Which share of S replaced by Se brings the band gap of MgHgS2 (P3m1) to 1.751 eV, within 0.030 eV, can be answered with HSE06@PBE calculations in GPAW, and that is what was done here. These calculations start from structures that had already been relaxed with PBEsol. Only 0, 16.7, 66.7, 83.3 and 100 % are available as settings for the runs.

A first calculation at 16.7 % comes out at 1.592 eV.

That is lower than wanted. To find out in which direction to move, a second run was done at 0 %, with the result 1.748 eV.

That falls within the tolerance, so no further runs are needed.